Question: which of 9 sheets that contain sulfur reaches an electron affinity of 5.665 eV, to within 0.090 eV? Candidates are run one after another with rSCAN in GPAW. The crystal structures were relaxed with PBEsol before these calculations. From earlier calculations, the candidates have the following values of band gap:

```
candidate	band gap (eV)
Ge2SeS	1.245
MnPS3	0.253
CrPS4	1.240
ZrHfSe2S2	0.741
RhSbS4	0.300
TaRhS4	0.610
SnPbSeS	1.307
CoPS4	1.143
Zr2SeS3	1.030
```

Among sheets that contain sulfur, a larger band gap has mostly gone with a smaller electron affinity in earlier results, and the search uses that as a guide.

1. The search begins with CoPS4, at 4.936 eV.
2. The result is below the target, so the next candidate should have a smaller band gap. ZrHfSe2S2, with 0.741 eV, comes out at 5.331 eV.
3. A linear estimate from the last two results points to a band gap of about 0.401 eV. The closest remaining candidate is RhSbS4, at 0.300 eV, and it gives 5.655 eV.

This is the crystal the search was after, found after three runs.